Search for a specified surface energy among films with (10-10) faces

The objective is to find, among 13 films with (10-10) faces, a crystal whose surface energy is 1.2 J/m² within 0.1 J/m². Each candidate is calculated separately with r2SCAN in VASP 6.6.1. Earlier calculations provide the mean nearest-neighbour distance for each candidate. These values are given in the following table.

```
candidate,crystal structure,film,mean nearest-neighbour distance (Å)
HgTe(10-10),wurtzite,12.0 Å,2.7978
InAuO2(10-10),R-3m,5.7 Å,2.0208
GaSb(10-10),wurtzite,15.2 Å,2.6315
HfTi2CN2(10-10),P-3m1,10.7 Å,2.0656
CoCuSn2(10-10),P-3m1,13.8 Å,2.5249
NiCuSb2(10-10),P-3m1,14.0 Å,2.5412
YAuO2(10-10),P6_3/mmc,6.1 Å,2.0525
TiPdGe(10-10),P-62m,13.2 Å,2.5472
ZrAlNi(10-10),P-62m,17.8 Å,2.5477
MgZn2(10-10),P6_3/mmc,13.4 Å,2.6855
Sc2CO(10-10),R-3m,4.6 Å,2.0721
LiGaPb2O6(10-10),P-31m,14.0 Å,1.9743
KAgBr2(10-10),P-3m1,3.7 Å,2.8967
```

Among films with (10-10) faces, a larger mean nearest-neighbour distance has in earlier results mostly gone with a lower surface energy. The choice of candidates is guided accordingly.

The search begins with HfTi2CN2(10-10). Its surface energy is calculated as 3.0 J/m².

The result lies above the target, so MgZn2(10-10) is taken next because of its larger mean nearest-neighbour distance of 2.6855 Å. It gives 0.9 J/m².

From a straight line through the previous two results, the target should lie at a mean nearest-neighbour distance of about 2.5969 Å. The nearest remaining crystal, GaSb(10-10) at 2.6315 Å, gives 0.5 J/m².

The result for GaSb(10-10) moved away from the target, contrary to the rule of thumb. This indicates that the mean nearest-neighbour distance is not the sole factor. The search continues. Since the result falls short of the target, the next candidate should have a smaller mean nearest-neighbour distance. This is CoCuSn2(10-10) (2.5249 Å), which gives 1.2 J/m².

This is the crystal that was sought, and the search ends.